### Screening crystals of space group I-4 for a chosen band gap

The task: among 11 crystals of space group I-4, find one with a band gap of 2.554 eV, give or take 0.100 eV. Each candidate is calculated separately with PW91, using GPAW. The structures used here were relaxed beforehand with PBEsol. We already know the mean atomic mass of every candidate, as listed below.

```
candidate   mean atomic mass (u)
AlGa4As5                   68.05
AlGaCdS4                   48.19
AlGa4Sb5                   91.47
NaLiGa2Te4                 84.97
Al2HgS4                    54.68
SrCaHfIrO6                 59.44
HfGe2SnO8                  47.54
AlGa4N5                    37.59
AlGa4P5                    46.07
Si5GeN8                    23.22
GaPO4                      27.45
```

To choose the next candidate, we use a trend from earlier results for crystals of space group I-4: where the mean atomic mass is higher, the band gap is mostly smaller.

As a first try we take GaPO4. The calculated band gap is 4.931 eV. Since the result exceeds the target, the next candidate has a higher mean atomic mass. This is AlGa4As5 (68.05 u), which gives 0.793 eV. The last two results define a straight line that meets the target at a mean atomic mass of around 50.77 u. The nearest remaining crystal is AlGaCdS4 (48.19 u), which gives 2.506 eV. So this crystal is the one we were looking for.